This section describes a search among 13 crystals that contain bismuth for one whose band gap equals 2.4 eV, within 0.1 eV. Each candidate is calculated individually with PBE in CP2K 2026.2. The following table gives the formation energy of each candidate, taken from previous calculations.

```
candidate    structure  formation energy (eV/atom)
PtBi2             P31m                     -0.1351
Na2BiSbSeS3       Imm2                     -0.6569
GaInBi2S6        P-6m2                     -0.3659
Al3BiO6             Cm                     -2.2170
ZnSiBi2O6           R3                     -1.5699
Cr2BiAsO6           R3                     -1.4111
KBa4Bi3O        I4/mcm                     -1.2582
K2AgBi            Cmcm                     -0.3291
LuAl2BiO6          R32                     -2.5478
Bi2TeC              Cm                      0.7498
AgBiO2            P4mm                     -0.5307
RbK2BiCl6        Fm-3m                     -1.5586
ScAlBi2O6        P-6m2                     -1.9882
```

In earlier results for crystals that contain bismuth, those with a higher formation energy have mostly shown a smaller band gap. The search makes use of this relation when selecting candidates.

The first calculation is carried out for Al3BiO6 and yields a band gap of 0.4 eV. Since the result falls short of the target, the next candidate should have a lower formation energy. LuAl2BiO6, at -2.5478 eV/atom, is selected and yields 2.4 eV. This crystal meets the criterion, and no further candidates need to be examined.